At which biaxial strain in the (0001) plane does InSe (P6_3/mmc) reach a band gap of 1.701 eV, within 0.040 eV? We determine this by r2SCAN+D3(BJ)-ATM calculations with the unnamed code. Each run must use one of the settings -4.5, -3, -1.5 and 0 %. Other settings are not available.

At 0 %, the first calculation gives 0.877 eV. The first run used a setting at one end of the available range, and its result came out too low. Only settings on one side are left to try, so the next run uses -3 %. It gives 1.454 eV. Drawing a straight line through the last two results, we expect the target near -4.3 %. The closest setting we can use is -4.5 %. It gives 1.727 eV. Since this value is within the tolerance, we stop here, after three runs.